Screening of films that contain tellurium for a prescribed electron affinity

This search determines which of 15 films that contain tellurium reaches an electron affinity of 4.1 eV within 0.1 eV. The electron affinity is obtained with HSE06@PBE in GPAW 26.7.0, for one candidate per run. Atomic positions and cell parameters were taken from a preceding r2SCAN relaxation.

The candidates and their band gap, as obtained in earlier calculations:

```
candidate         crystal structure                     film  band gap (eV)
MgPbTeSe(11-20)                 R3m                    4.3 Å          2.568
SrTe(001)                         –  13 Å, Sr at the surface          2.680
MgTe(10-10)                wurtzite                    7.9 Å          3.297
MgHg2Te3(100)                 I-4m2                    6.9 Å          1.692
MgCdTe2(11-20)                 P3m1                    6.9 Å          2.863
YTeCl(11-20)                 P6_3mc                    8.5 Å          2.775
MgZnTe2(11-20)                  R3m                    8.8 Å          2.861
BaTeS2(100)                 P-42_1m                   14.4 Å          2.039
SnPbTeSe(11-20)                 R3m                    8.8 Å          1.297
Mg3ZnCd2Te6(010)                 Cm                   20.4 Å          2.349
Zn2TeS(11-20)                   R3m                    6.1 Å          2.689
ZnCdTeSe(11-20)                 R3m                    8.6 Å          2.244
Pb3TeSe2(001)                  Immm                   19.8 Å          0.641
RbInTe2(101)                 I4/mcm                    8.5 Å          2.153
MgTe2(110)                     Pa-3                    9.9 Å          1.792
```

For films that contain tellurium, earlier results indicate that band gap and electron affinity mostly move in opposite directions: a larger band gap goes with a smaller electron affinity. This relation is used to select candidates. Run 1, ZnCdTeSe(11-20): 3.7 eV. The value is too low. MgHg2Te3(100), with its smaller band gap of 1.692 eV, is calculated next and yields 3.8 eV. To raise the result, SnPbTeSe(11-20) is chosen, whose band gap is smaller (1.297 eV). Its value is 3.5 eV. The value for SnPbTeSe(11-20) deviates from the trend expected from its band gap. Factors other than band gap evidently contribute. The search goes on. Since the value falls short of the target, the search moves to a smaller band gap. Pb3TeSe2(001), at 0.641 eV, gives 4.0 eV. This crystal meets the criterion, which concludes the search.